The aim is to find the biaxial strain in its plane at which GaIn3Se3S (single layer) attains a film height of 5.292 Å, to within 0.007 Å. Calculations with PBEsol in GPAW provide the answer. Runs are available at -1.5, -0.75, 0, +0.75 and +1.5 % and at no other settings.

The first run, at 0 %, gives 5.242 Å.

This is too low, and a single run does not show which way to go, so a second run follows at +0.75 %. It gives 5.210 Å.

A straight line through the last two runs reaches the target at about -1.17 %. The nearest available setting is -1.5 %, and it gives 5.307 Å.

With the target enclosed by -1.5 % and 0 %, the search moves to -0.75 % in between and finds 5.274 Å.

Between the adjacent settings -1.5 % and -0.75 %, the result passes through 5.292 Å, but neither setting comes within the tolerance. Of the two, -1.5 % lies closer, giving 5.307 Å. Interpolating linearly, the target corresponds to roughly -1.16 %.